So here's the problem: of 13 crystals that contain tellurium, which one has a band gap of 0.62 eV, to within 0.10 eV? We'll compute the band gap one candidate at a time, with G0W0@LDA in ABINIT. One thing to keep in mind: the structures were relaxed beforehand with a different method, PBEsol.

What we already know for every candidate is the mean atomic mass, listed here.

```json
[
  {"candidate": "HgTe", "structure": "P3_121", "mean atomic mass (u)": 164.1},
  {"candidate": "Li2Te", "structure": "antifluorite", "mean atomic mass (u)": 47.2},
  {"candidate": "PbTe", "structure": "rock salt", "mean atomic mass (u)": 167.4},
  {"candidate": "CaTe", "structure": "rock salt", "mean atomic mass (u)": 83.8},
  {"candidate": "ZnTe", "structure": "zinc blende", "mean atomic mass (u)": 96.5},
  {"candidate": "HgTe", "structure": "P3_221", "mean atomic mass (u)": 164.1},
  {"candidate": "MgTe", "structure": "wurtzite", "mean atomic mass (u)": 76.0},
  {"candidate": "Zn2TeSe", "structure": "P3m1", "mean atomic mass (u)": 84.3},
  {"candidate": "MgTe", "structure": "zinc blende", "mean atomic mass (u)": 76.0},
  {"candidate": "ZnTe", "structure": "P6_422", "mean atomic mass (u)": 96.5},
  {"candidate": "CsKMgTe2", "structure": "P-4m2", "mean atomic mass (u)": 90.3},
  {"candidate": "MgTe", "structure": "P6_422", "mean atomic mass (u)": 76.0},
  {"candidate": "Zn3Te2Se", "structure": "P3m1", "mean atomic mass (u)": 88.4}
]
```

For crystals that contain tellurium, the mean atomic mass and the band gap have mostly moved in opposite directions in earlier results: a higher mean atomic mass, a smaller band gap. That tells us where to look next.

We start with Li2Te, and its band gap comes out at 3.63 eV.

We're over the target, so the next candidate should have a higher mean atomic mass. HgTe (P3_121) has 164.1 u, and it comes out at 0.63 eV.

That meets the target of 0.62 eV within the tolerance, so this crystal is the answer. The search took two runs.